Sought is the one among 14 crystals that contain carbon whose Young's modulus equals 104.17 GPa within 10.00 GPa. Each candidate is calculated in turn with SevenNet-l3i5 using SevenNet.

The table below lists the volume per atom of each candidate, taken from earlier calculations.

```
candidate,structure,volume per atom (Å³)
Hf4TiCN4,R3m,11.495
TaVSiC,R3m,12.643
TiTa2Nb5C4,P3m1,14.133
Hf2CN,P4/mmm,12.090
CrMo3C2N2,P-6m2,9.893
Nb5MoC3N3,P3m1,11.008
Hf2Ta3WC6,C2,11.548
MgSc3C,Pm-3m,19.349
TaNbSiC,R3m,14.083
GeSn2C,P-4m2,22.329
VC,rock salt,9.008
Hf2TiC3,P-3m1,11.802
Sc6In2CN,Fm-3m,18.399
Y6Al2C,Fm-3m,25.319
```

For crystals that contain carbon, earlier results point to a trend: a larger volume per atom mostly comes with a lower Young's modulus. The choice of candidates follows it. Starting with Hf2TiC3, the calculation gives 422.50 GPa. Too high. Moving to a larger volume per atom, the next choice is Y6Al2C (25.319 Å³), which yields 48.75 GPa. Linear estimate from the last two results: a volume per atom of about 23.315 Å³. Nearest among those left is GeSn2C with 22.329 Å³. Its result is 41.38 GPa. For GeSn2C, the value moved the wrong way despite the volume per atom, which shows that the volume per atom does not decide everything. The search continues from here. For MgSc3C, chosen for its smaller volume per atom of 19.349 Å³ after a result that was too low, the calculation gives 110.63 GPa. This is the crystal that was looked for, and the search ends here.